The aim is to find, among 10 crystals that contain calcium, one with a Young's modulus of 101.2 GPa to within 5.0 GPa. I compute the Young's modulus for one candidate at a time using MACE-MPA-0 in MACE.

The formation energy of each candidate is known from earlier calculations and is listed in the table below.

```
candidate,structure,formation energy (eV/atom)
Ca2MgAs2H4O10,P-1,-2.016
BaCaLi2H6,Fm-3m,-0.539
CaIn3,Cu3Au type,-0.337
CaRu2AsP,I4mm,-0.799
CaEuTi2O6,P4/mmm,-3.260
CaAg4As2,R-3m,-0.295
Ca2ScNbO6,Pmm2,-3.126
Ca2HfRuO6,C2/m,-2.729
CaMgPt6O8,Pm-3,-1.078
CaZnO2,C2/m,-2.239
```

For crystals that contain calcium, earlier results indicate that the Young's modulus is mostly lower where the formation energy is higher. This guides my choice.

I begin with CaEuTi2O6 and find a Young's modulus of 258.2 GPa. The value lies above the target, so I select CaIn3, with a higher formation energy of −0.337 eV/atom. I find 45.2 GPa. Drawing a straight line through the two most recent results, I place the target at a formation energy of about −1.105 eV/atom. Among those left, CaMgPt6O8 (−1.078 eV/atom) lies nearest and gives 99.9 GPa. The value agrees with 101.2 GPa within the tolerance, so this crystal is the answer to the search.